## Identification of a crystal with a prescribed maximum zone-centre phonon frequency without LO shift among crystals that contain indium

Which of 12 crystals that contain indium has a maximum zone-centre phonon frequency without LO shift of 114.6 cm⁻¹, within 20.0 cm⁻¹, is examined here with PBEsol in VASP, the maximum zone-centre phonon frequency without LO shift being calculated for one candidate at a time. For each candidate, the bulk modulus obtained in earlier calculations is given in the table below.

| candidate | bulk modulus (GPa) |
|---|---|
| AlIn3As4 (I-42m) | 59.71 |
| Al2InSbAs2 (I-4m2) | 59.70 |
| Hf2InN (P6_3/mmc) | 159.87 |
| GaInSb2 (R3m) | 46.13 |
| GaIn2As2P (I-4m2) | 62.64 |
| Y2InN3 (I4/mmm) | 167.97 |
| NbInO4 (P2/c) | 174.44 |
| In2Sn (antifluorite) | 40.34 |
| YScIn2N4 (R-3m) | 183.51 |
| TaInPt (half-Heusler) | 177.14 |
| In2CuSbS2 (I-4m2) | 59.41 |
| Al3InO6 (R3) | 213.97 |

The choice of candidates was guided by earlier results for crystals that contain indium, according to which those with a higher bulk modulus mostly show a higher maximum zone-centre phonon frequency without LO shift. The first crystal examined is GaInSb2, and its maximum zone-centre phonon frequency without LO shift is 204.1 cm⁻¹. To lower the result, a crystal with a lower bulk modulus is selected: In2Sn (40.34 GPa). Its calculation yields 106.0 cm⁻¹. This crystal is therefore the one that was sought, and the search was concluded after two runs.